To find where the density of Si5GeN8 (I-4) comes to 3.79 g/cm³, within 0.01 g/cm³, we vary the biaxial strain in the (100) plane and calculate each setting with PBEsol in the unnamed plane-wave code. Only the settings 0, +1.5, +3 and +4.5 % are available for calculation.

A first calculation at 0 % yields 3.90 g/cm³. So far the result is too high, and physics points the way: stretching a crystal usually lowers its density. The search therefore tries +3 % and obtains 3.80 g/cm³. This one is within the tolerance, and the search finishes.